Using VASP 6.6.1 with r2SCAN, the minimum direct gap is calculated for one of 12 crystals that contain selenium after another, until one comes within 0.08 eV of 1.98 eV. The structures used here come from an earlier relaxation with PBEsol.

Below is the mean atomic mass of each candidate, known beforehand.

| candidate | structure | mean atomic mass (u) |
|---|---|---|
| InSbTe2Se | Cm | 114 |
| ZnPbSeS | R3m | 96 |
| Pb7TeSe6 | C2/m | 147 |
| LaBiSe2O | P4/nmm | 104 |
| ZnPb2SeS2 | P3m1 | 104 |
| ZnCu2GeSe4 | I-4 | 73 |
| CdHgSeS | P3m1 | 106 |
| Zn5Se4S | R3m | 67 |
| GaInBi2Se6 | P-6m2 | 108 |
| Mg4Te3Se | P-6m2 | 70 |
| CaIn2Se4 | Aem2 | 84 |
| Sr2SeSO6 | Pm | 38 |

The choice here is guided by earlier results for crystals that contain selenium, where a higher mean atomic mass has mostly come with a smaller minimum direct gap.

First up is ZnCu2GeSe4, with a result of 0.29 eV. Since the result is below the target, a crystal with a lower mean atomic mass comes next. Sr2SeSO6, at 38 u, gives 4.23 eV. The last two results, joined by a straight line, suggest a mean atomic mass of about 58 u. Next is therefore Zn5Se4S, at 67 u, the nearest remaining candidate, giving 1.97 eV. This crystal is within the tolerance, and the search is complete.